We're searching for the strain along [0001] under uniaxial stress that gives GaCuO2 (R-3m) a band gap of 2.40 eV, plus or minus 0.01 eV, by running HSE06 in the unnamed plane-wave code at several settings. Just so it's clear, the relaxation of the structures was done earlier, with r2SCAN. We can only run the calculation at a fixed set of settings, namely -0.8, 0, +0.8 and +1.6 %.

So first we try 0 %. That gives 2.44 eV. The result is too high. To find out which direction helps, we make a second run at -0.8 %, which comes out at 2.49 eV. A straight line through the last two results hits the target at roughly +0.64 %. The nearest setting to that is +0.8 %, which gives 2.39 eV. This result is within the tolerance, which ends the search.

For reference, here is every run in the order it was made.

| strain (%) | band gap (eV) |
|---|---|
| 0 | 2.44 |
| -0.8 | 2.49 |
| 0.8 | 2.39 |